This search looks through 12 films that contain indium for an ionisation energy of 6.0 eV, within 0.1 eV. I ran HSE06@PBE calculations in GPAW 26.7.0 for one candidate after another. Before these calculations, I relaxed all structures with PBEsol. From earlier calculations I already have the band gap for every candidate, as shown in the following table.

```
candidate,crystal structure,film,band gap (eV)
In2CdSe4(101),I-42m,10.4 Å,1.8
AlGaInP3(010),Cm,5.9 Å,1.2
AlInO3(10-10),P6_3/mmc,11.3 Å,2.9
CsInSe3(010),P2_1/c,11.8 Å,2.6
AlGaInSb3(100),Imm2,11.1 Å,1.0
InAgS2(110),I-42d,4.1 Å,3.0
Ga3InAs2P2(010),Cm,8.0 Å,1.8
Al2InP3(11-20),P3m1,7.9 Å,2.1
NaInS2(11-20),R-3m,5.7 Å,2.4
Al3InN4(010),Cm,6.4 Å,2.9
Al2InAsP2(100),Imm2,6.0 Å,1.1
Al3Ga5In2N10(11-20),–,"8 Å, In at the surface",2.5
```

I guide the choice by a trend seen in earlier results for films that contain indium: those with a larger band gap mostly have a higher ionisation energy. I began with AlInO3(10-10), whose ionisation energy I calculated as 6.8 eV. To bring the value down, I picked In2CdSe4(101), with a smaller band gap (1.8 eV), and got 6.3 eV. Linear estimate: band gap of about 1.1 eV. Nearest remaining candidate: Al2InAsP2(100), 1.1 eV. Result: 5.8 eV. By a linear estimate from the last two results, the target corresponds to a band gap near 1.4 eV. The closest candidate left is AlGaInP3(010), at 1.2 eV. It gave 5.9 eV. This is the crystal the search was meant to find, and no further candidates need checking.